The task was to identify which of 12 crystals of three elements has a shear modulus of 51.5 GPa within 3.0 GPa. The shear modulus was computed successively for individual candidates with SevenNet-0+D3(BJ) in SevenNet.

The formation energy of each candidate, known from earlier calculations, is listed in the following table.

| candidate | structure | formation energy (eV/atom) |
|---|---|---|
| Nb4Cu2O11 | C2/m | -2.08 |
| Bi4Se3S3 | C2/m | -0.44 |
| Cd2HgF6 | C2/m | -1.92 |
| TaNb5O15 | P1 | -2.55 |
| Ga3InSe4 | P3m1 | -0.54 |
| Lu4Ti3O12 | R-3 | -3.47 |
| Sc2CdO4 | spinel | -2.94 |
| Na2Nb4O11 | C2/m | -2.48 |
| MgNb2O6 | P2_12_12 | -2.66 |
| HfGeO4 | Cmmm | -2.64 |
| HfZn2O4 | spinel | -2.23 |
| Mo4TeSe7 | Pm | -0.69 |

Earlier results establish a tendency within crystals of three elements: those with a higher formation energy mostly have a lower shear modulus. The candidates were chosen with this in mind.

1. The search started with Cd2HgF6, whose shear modulus comes out as 15.4 GPa.
2. To raise the result, we selected a crystal with a lower formation energy: Sc2CdO4, at -2.94 eV/atom. Its calculation yields 50.1 GPa.

With the tolerance met, this crystal is identified as the one sought.